### Finding the biaxial strain in the (110) plane that gives C (diamond) the wanted volume per atom

The question addressed here is at which biaxial strain in the (110) plane the volume per atom of C (diamond) reaches 5.526 Å³, within 0.030 Å³, and calculations with LAMMPS 22 Jul 2025 at the LCBOP level are used to answer it. In practice this question can only be addressed at -3, -1.5, 0, +1.5 and +3 %, since these are the only settings at which runs are possible.

At 0 %, the initial calculation yields 5.665 Å³. The result so far was too high, and since stretching a crystal usually gives it more volume, the next run used -1.5 %, which gave 5.506 Å³. This value is within the tolerance of the target, so no further runs were needed, and the search was complete after two runs.